A wanted mean nearest-neighbour distance and where to find it among crystals that contain vanadium

Among 11 crystals that contain vanadium, we look for one whose mean nearest-neighbour distance equals 1.78 Å to within 0.03 Å. The mean nearest-neighbour distance is calculated with PET-OMAD-S in UPET 0.3.1, one candidate after another.

As a guide, the following table gives the known mean atomic mass of each candidate.

| candidate | structure | mean atomic mass (u) |
|---|---|---|
| VInC2 | P6_3mc | 47 |
| VH2 | fluorite | 18 |
| TaVN2 | P-6 | 65 |
| ZrTiVN3 | P3m1 | 39 |
| Li3VO4 | Pmn2_1 | 17 |
| Ti2Ta2VC5 | R-3m | 57 |
| Hf2TaVC2 | Cm | 102 |
| Ti2VC3 | Immm | 30 |
| V3Sn | P6_3/mmc | 68 |
| ZrTi2VSi2Ge2 | Pmmm | 55 |
| YVSe4 | I4_1/amd | 76 |

Earlier results for crystals that contain vanadium show that those with a higher mean atomic mass mostly have a larger mean nearest-neighbour distance, and this guides our choice among the candidates.

The first candidate is VInC2, and the calculation gives a mean nearest-neighbour distance of 1.94 Å. Since the result is too high, Ti2VC3 comes next. Its mean atomic mass of 30 u is lower. The calculation gives 2.10 Å. The result for Ti2VC3 moved away from the target, against the rule of thumb, so the mean atomic mass is evidently not all that counts. We nevertheless continue the search. As the last result is too high, we pick Li3VO4, whose mean atomic mass of 17 u is lower, and find 1.80 Å. This crystal thus meets the target of 1.78 Å within the tolerance, and the search is complete after three runs.